Among 11 crystals of space group C2/m, one with a bulk modulus of 191 GPa, within 8 GPa, is sought. The bulk modulus is obtained with LDA in the unnamed plane-wave code, one candidate per run.

Earlier calculations give the volume per atom for every candidate, as shown in the following table.

| candidate | volume per atom (Å³) |
|---|---|
| HfCd2SnO6 | 12.02 |
| HfSiGe2O8 | 9.45 |
| HfSnPb2O6 | 13.23 |
| LiCrO2 | 8.06 |
| SiGe2SnO8 | 9.37 |
| Mg3Al4 | 18.10 |
| Ga3InCu4O8 | 11.19 |
| GeSn3Se2S6 | 22.28 |
| Ta2Nb4C3 | 13.51 |
| Cu3Au4PdSn4 | 17.42 |
| LaScO3 | 13.85 |

The candidates are crystals of space group C2/m. For such crystals of space group C2/m, earlier results link a larger volume per atom with a lower bulk modulus in most cases. The choice relies on this link.

The search starts with Mg3Al4, which gives 61 GPa. The value falls short of the target, so the search moves to a smaller volume per atom. Ga3InCu4O8, at 11.19 Å³, gives 172 GPa. Fitting a straight line to the last two points gives a target volume per atom near 10.01 Å³. HfSiGe2O8, with 9.45 Å³, is the nearest candidate left and gives 256 GPa. The search ends without a match. Judging from the results so far and the rule guiding the search, the wanted crystal should have a volume per atom between 9.45 Å³ and 11.19 Å³, but none of the remaining candidates falls in that range. The closest result was that of Ga3InCu4O8, at 172 GPa.